# Screening crystals of space group C2/c for a wanted band gap

Goal: among 9 crystals of space group C2/c, find one whose band gap is 0.843 eV, allowing 0.100 eV either way. We run LDA in VASP 6.6.1 for one candidate at a time. All geometries were relaxed with r2SCAN beforehand.

The mean atomic mass is already known for every candidate, as listed below.

```
candidate  mean atomic mass (u)
Sc2Ge2O7                     32
Ta2S5                        75
Al2Ge2O7                     28
Ga2Ge2O7                     36
VAg3O4                       55
Hf2N2O                       80
Ge2SnO6                      40
Ta2Se5                      108
SbO2                         51
```

For crystals of space group C2/c, earlier results suggest that the mean atomic mass and the band gap tend to move in opposite directions: a higher mean atomic mass mostly means a smaller band gap. That guides which candidate to try.

Our first calculation is for Ta2S5. The result is 0.335 eV.

Too low, so the next candidate should have a lower mean atomic mass. We take VAg3O4 (55 u) and get 0.816 eV.

This is close enough to the target of 0.843 eV, so the search ends with this crystal after two runs.